## Which of the point defects in crystals that contain titanium has the wanted defect formation energy

Task: among 10 point defects in crystals that contain titanium, find one with a defect formation energy of 1.066 eV, within 0.100 eV. The defect formation energy is calculated one candidate at a time with PET-OMat-S in UPET.

Earlier calculations give the maximum shift of a host atom of each candidate:

| candidate | crystal structure | defect | max. shift of a host atom (Å) |
|---|---|---|---|
| Ti2NbAl9 | C2/m | Nb-on-Ti antisite, cell of 36 atoms | 0.02 |
| BaTiAg2S4 | I222 | Ti vacancy, cell of 31 atoms | 0.82 |
| ZrHfTiN3 | P2/m | Hf-on-Zr antisite, cell of 24 atoms | 0.04 |
| Zr3Ti5N4 | Amm2 | Ti-on-Zr antisite (site 2 of 3), cell of 24 atoms | 0.09 |
| TiSn3TeS7 | R3m | S vacancy (site 3 of 3), cell of 23 atoms | 0.22 |
| TiPdGe | P-62m | C interstitial, cell of 28 atoms | 0.20 |
| Ti4NbN5 | R-3m | N vacancy (site 1 of 3), cell of 39 atoms | 0.06 |
| TiPtSi | half-Heusler | Pt vacancy, cell of 23 atoms | 0.27 |
| Ti2AlCu | P4/mmm | Cu vacancy, cell of 31 atoms | 0.06 |
| Ti5Ni4P4 | I4/m | Ti vacancy (4-fold site), cell of 25 atoms | 0.03 |

Earlier results for point defects in crystals that contain titanium show that a larger maximum shift of a host atom mostly goes with a higher defect formation energy. This guides the choice.

The first candidate is the Ti-on-Zr antisite in Zr3Ti5N4. Its defect formation energy comes out as -0.010 eV.

Too low. A crystal with a larger maximum shift of a host atom comes next: the S vacancy in TiSn3TeS7, at 0.22 Å. It gives 1.000 eV.

With this result, the crystal sought is identified.